Using VASP 6.6.1 at the PBE level, we searched for the biaxial strain in the (0001) plane giving Al3AsPN (P3m1) a mean nearest-neighbour distance of 2.1806 Å, within 0.0010 Å. Calculations can only be run at the following settings: -1, 0, +1 and +2 %.

We started at −1 %, which gives 2.1551 Å.

Stretching a crystal usually moves its atoms apart, as is well established. With the value too low, the search moves to 0 % and obtains 2.1633 Å.

Linearly, the target should lie near +2.1 %. The closest setting available is +2 %, and it gives 2.1804 Å.

That falls within the tolerance, which ends the search after three runs.